This search goes through 11 crystals that contain gadolinium, calculating the band gap of each in turn with LDA in VASP 6.6.1, until one reaches 1.77 eV within 0.10 eV. Earlier calculations give the volume per atom of each candidate:

| candidate | structure | volume per atom (Å³) |
|---|---|---|
| GdAlO3 | P3m1 | 11.666 |
| Gd2SO2 | P-3m1 | 16.254 |
| GdGaO3 | R3c | 10.864 |
| LaGdO3 | P3m1 | 14.521 |
| GdSc | CsCl type | 25.465 |
| GdAg | CsCl type | 22.663 |
| GdN | rock salt | 14.594 |
| GdAu | CsCl type | 22.300 |
| GdYO3 | P3m1 | 13.195 |
| Gd2CuO4 | I4/mmm | 12.152 |
| GdScO3 | P3m1 | 12.063 |

The choice is guided by earlier results for crystals that contain gadolinium: where the volume per atom is larger, the band gap is mostly smaller. Starting with LaGdO3 gives 3.12 eV. That is too high, so a crystal with a larger volume per atom is next: Gd2SO2, whose volume per atom is 16.254 Å³. It gives 1.76 eV. This crystal is the one sought, matching 1.77 eV. The search ends after two runs.